The aim here is to find the biaxial strain in the (111) plane at which AlN (zinc blende) has a density of 3.377 g/cm³ to within 0.010 g/cm³. We address this with r2SCAN in the unnamed plane-wave code. Runs are available at -2, -1, 0, +1 and +2 % and at no other settings.

A first run at 0 % returns 3.263 g/cm³.
The value so far is too low. Since stretching a crystal usually lowers its density, the next run moved to -2 %, which gave 3.374 g/cm³.
That result lies within the tolerance, and no further runs were needed. The search took two runs in total.